### Tuning the lattice parameter c of GeSb2Te4 (I-4m2) through the pressure

For GeSb2Te4 (I-4m2), where does the lattice parameter c hit 12.13 Å, to within 0.01 Å, as we vary the pressure? We find out with PBE in VASP. What we have to work with is a fixed set of settings, namely 0, 0.5, 1 and 2 GPa.

The first run is at 1 GPa, and it comes out at 12.00 Å. The value so far is too low, and since pressure usually shortens the lattice parameters, the next setting to try is 0 GPa, which gives 12.13 Å. This lands close enough to 12.13 Å, so we are done after two runs.